**Selecting by density among crystals of space group P6_3/mmc**

Among 12 crystals of space group P6_3/mmc, I wanted to find one with a density of 3.5 g/cm³, allowing 0.3 g/cm³. Rather than calculating all of them, I computed the density with optB88-vdW in CP2K for one candidate after another.

To guide the search, I use the mean atomic mass, which is known for all candidates and given below.

```
candidate  mean atomic mass (u)
MgAg2                     80.02
Li2CuP                    27.10
Al                        26.98
Ti3AlSi2                  37.79
WO2                       71.95
GaInO3                    46.51
GaInS3                    56.14
Hf2CS                    100.26
MoSe2                     84.63
PtS2                      86.40
Ti3AlGe2                  52.64
GaInSe3                   84.29
```

For crystals of space group P6_3/mmc, previous results indicate that the density is mostly higher when the mean atomic mass is higher. This tells me which candidate to take next. A first calculation, for MoSe2, gives 6.5 g/cm³. This is too high, so I turned to a crystal with a lower mean atomic mass: GaInS3, whose mean atomic mass is 56.14 u. It gives 4.3 g/cm³. A linear estimate from the last two results places the target near a mean atomic mass of 45.78 u. The closest remaining candidate is GaInO3 (46.51 u), which gives 6.4 g/cm³. Against the tendency I had assumed, GaInO3 moves the value away from the target. This shows that the mean atomic mass does not determine everything. The search continues. Since the value exceeds the target, the next candidate should have a lower mean atomic mass. I chose Al (26.98 u) and obtained 2.7 g/cm³. The straight line through the previous two points meets the target at a mean atomic mass near 31.20 u. I chose Li2CuP, at 27.10 u, as the nearest remaining candidate and found 3.3 g/cm³. I stop here, since this crystal meets the target of 3.5 g/cm³.